# The minimum direct gap as a criterion for choosing among crystals that contain magnesium

The task is to find a crystal with a minimum direct gap of 1.71 eV, within 0.10 eV, among 11 crystals that contain magnesium. Each candidate is calculated separately with r2SCAN in the unnamed plane-wave code. Earlier calculations give the volume per atom of every candidate. These values are collected in the following table.

```
candidate     structure  volume per atom (Å³)
MgZnSn2O6            R3                 11.35
MgZn2WO6           I4/m                 10.80
Mg2GaIn3O8         R-3m                 12.18
MgSiP2            I-42d                 20.86
Mg2ZnCd2Te5         R3m                 33.31
LuMg2TaO6        P4/mmm                 13.42
MgZn2P2           P-3m1                 17.27
Ca3MgO4          P4/mmm                 12.83
La2MgTiO6           R-3                 12.14
BaSr2MgGe2O8      P-3m1                 13.90
Mg2Zn2TeS3         P3m1                 23.39
```

Among crystals that contain magnesium, a larger volume per atom has in earlier results mostly gone together with a smaller minimum direct gap. The search draws on this tendency. The search starts with La2MgTiO6. The result is 3.77 eV. This is too high, so a crystal with a larger volume per atom comes next. It is Mg2Zn2TeS3, with a volume per atom of 23.39 Å³, and it gives 0.67 eV. The straight line through the previous two results points to a volume per atom of about 19.62 Å³. The nearest candidate left is MgSiP2, whose volume per atom is 20.86 Å³. The result is 1.62 eV. This value is close enough to the target of 1.71 eV. The search among the crystals ends here.